Using MACE-MPA-0 in MACE, candidates from 10 crystals that contain lead are calculated in turn to find a maximum zone-centre phonon frequency without LO shift of 364 cm⁻¹, within 20 cm⁻¹. Earlier calculations give the volume per atom of every candidate:

| candidate | volume per atom (Å³) |
|---|---|
| PbZrO3 (P4mm) | 15.19 |
| Sr2ZrPbO6 (Amm2) | 15.45 |
| Ba3Ta2PbO9 (P-3m1) | 16.47 |
| PbS (rock salt) | 27.26 |
| Si9Pb (C2) | 16.99 |
| Pb6C5 (C2/m) | 18.57 |
| La2AgSi2Pb (Imm2) | 25.46 |
| Na2SnPbO4 (P-6m2) | 16.23 |
| Sc2NbPbO6 (R32) | 13.35 |
| HfRuPb2O6 (I4mm) | 13.58 |

For crystals that contain lead, earlier calculations found a lower maximum zone-centre phonon frequency without LO shift mostly where the volume per atom is larger. The next candidate is picked on that basis. The search begins with Ba3Ta2PbO9, whose maximum zone-centre phonon frequency without LO shift is 764 cm⁻¹. Since the value is too high, PbS is tried next for its larger volume per atom of 27.26 Å³. It gives 24 cm⁻¹. That is below the target, so the next candidate should have a smaller volume per atom: Pb6C5, whose volume per atom is 18.57 Å³. It gives 355 cm⁻¹. The search ends here, with this crystal as the answer.